We are looking for a crystal among 10 crystals of four elements whose Young's modulus is 371.9 GPa to within 7.0 GPa. The Young's modulus is calculated for one candidate after another, using MACE-MPA-0 in MACE.

The table below lists the volume per atom for each candidate, taken from earlier calculations.

| candidate | volume per atom (Å³) |
|---|---|
| AlGaSbP (Pm) | 24.8 |
| Zn8TeSe3S4 (P3m1) | 22.6 |
| Al3AsP2O12 (C2) | 14.3 |
| Zr2InBiTe2 (P-4m2) | 25.3 |
| MnZn5Te4Se2 (Cm) | 28.0 |
| LaYNb2O8 (C2) | 13.6 |
| Sc2HfGeO7 (Cm) | 13.9 |
| HfTi3Si6Ge2 (P2) | 15.1 |
| Sr2ZrSnO6 (P4/mmm) | 14.3 |
| ScAl6GaN8 (C2/m) | 9.1 |

Among crystals of four elements, earlier results show that the Young's modulus is mostly lower when the volume per atom is larger. This guided which candidate we tried.

1. The first candidate is Sc2HfGeO7, and its Young's modulus comes out as 115.0 GPa.
2. We need to bring the value up, so the next crystal should have a smaller volume per atom. We pick ScAl6GaN8 (9.1 Å³) and get 373.0 GPa.

So this is the crystal that was sought, and the search ends at this point.